Question: at which shear strain between [001] and [110] does the mean nearest-neighbour distance of Ti2AlCu (P4/mmm) reach 2.71 Å, within 0.01 Å? Calculations with SevenNet-0 in SevenNet 0.13.0 are used to answer it. Runs are possible only at the following settings: 0, +1.8, +3.6 and +5.4 %.

The search starts at +3.6 %, which gives 2.69 Å.

Since the value is too low and its dependence on the setting is not yet known, a second run is made at +1.8 %. It gives 2.71 Å. The result matches 2.71 Å within the tolerance. The search ends here.